For Pt (fcc), the pressure is varied until the density of states near the Fermi level is 1.856 states/eV per atom within 0.010 states/eV per atom. Each run is a PBE calculation in SIESTA. Calculations are available at 0, 5, 10 and 15 GPa and at no other settings.

The first run, at 0 GPa, gives 1.887 states/eV per atom.

Result too high at the extreme setting used first. Only one side is left to try, starting with 5 GPa: 1.833 states/eV per atom. Neither 0 GPa nor 5 GPa is within the tolerance, although 1.856 states/eV per atom falls between their results and no available setting lies between them. Best: 5 GPa, 1.833 states/eV per atom. Interpolating linearly gives about 2.9 GPa.